The task was to find the biaxial strain in the (001) plane at which the volume per atom of LiZnAs (half-Heusler) reached 16.585 Å³, within 0.040 Å³. This was determined with PBEsol calculations in SIESTA 5.4.2. No runs could be made outside the settings -3, -2, -1 and 0 %.

The starting point was 0 %. The result was 17.327 Å³. Because stretching a crystal usually gives it more volume, and because the value so far was too high, the search continued with −1 %. This run gave 17.084 Å³.

By linear estimate from the two latest runs, the target lay near −3.1 %. The next run used −3 % and gave 16.601 Å³. The result met the target of 16.585 Å³ within the tolerance, so no further runs were made.